This page follows a search among 10 crystals of space group P-4m2 for a volume per atom of 25.7 Å³, within 0.8 Å³. Each candidate gets its own PBE calculation in VASP 6.6.1.

The known mean atomic mass of every candidate appears in the following table.

```
candidate	mean atomic mass (u)
La2MnFeSn2	104
ZrTa2SiO8	51
In2PN	69
ZrGe2Sn	89
ScInHgC2	77
NiPd2MoGe2	85
Cs2Pb2Br3Cl3	103
HfNbSn2O8	53
Mg4Te3S	64
Si3Sn	51
```

The choice of candidates follows earlier results for crystals of space group P-4m2, in which those with a higher mean atomic mass mostly show a larger volume per atom.

For ZrTa2SiO8, the first candidate, we get 10.8 Å³. We need a higher result, so we take NiPd2MoGe2, with a higher mean atomic mass of 85 u. The calculation gives 15.2 Å³. Since the value is too low, we try La2MnFeSn2, which has a higher mean atomic mass (104 u). It gives 25.6 Å³. That makes this crystal the one we want, and we stop here.